# Strain along [110] under uniaxial stress required for a target mean nearest-neighbour distance in TiAl3 (Cu3Au type)

A target mean nearest-neighbour distance of 2.763 Å, with a tolerance of 0.004 Å, is set for TiAl3 (Cu3Au type). The required strain along [110] under uniaxial stress is located by calculations with PBEsol in VASP. The available settings are limited to -3, -2, -1 and 0 %.

The search is started at 0 %, where 2.792 Å is obtained. The value obtained so far is too high. Since stretching a crystal usually moves its atoms apart, -2 % was run next, and 2.736 Å was obtained. A straight line through the last two runs reaches the target at about -1.0 %. The nearest available setting, -1 %, gives 2.764 Å. The tolerance is met, and the search is concluded after three runs.